This search goes through 9 crystals of space group P2_1/m to find one with a minimum direct gap of 1.536 eV, within 0.100 eV. Candidates are calculated one by one with PBE, using VASP 6.6.1. The structures used here are not relaxed with the same method. They were relaxed earlier with PBEsol.

Below, the candidates are listed together with their mean atomic mass, which is known beforehand.

| candidate | mean atomic mass (u) |
|---|---|
| AlBiS3 | 66 |
| ZrTiO4 | 34 |
| ZrHfO4 | 56 |
| RbHfAgTe3 | 126 |
| CdPbO2 | 88 |
| Ag2CO3 | 46 |
| SbPO4 | 36 |
| Si2CN4 | 18 |
| InBiS3 | 84 |

For crystals of space group P2_1/m, earlier results give a useful rule: when the mean atomic mass is higher, the minimum direct gap is mostly smaller. The choice below follows this rule.

Candidate 1 is CdPbO2, with a calculated minimum direct gap of 0.965 eV. This is too low, so the next candidate should have a lower mean atomic mass. We take InBiS3, whose mean atomic mass is 84 u. It gives 1.592 eV. No further crystals need to be checked, because this result is within the tolerance. This crystal is the one that was looked for.